For Al2AsP (P3m1), we look for the biaxial strain in the (0001) plane at which the band gap comes to 2.859 eV, within 0.020 eV. Each run is a calculation with GLLB-SC in GPAW. The crystal structures were relaxed beforehand with PBEsol, a different method from the one used for these values. Calculations are available only at the following settings: 0, +1.2, +2.4 and +3.6 %.

The search begins at +1.2 %, where the result is 2.929 eV. The result is too high, but one run says nothing about the direction. A second run at +2.4 % gives 2.869 eV. The search therefore ends after two runs, since the result is within the tolerance.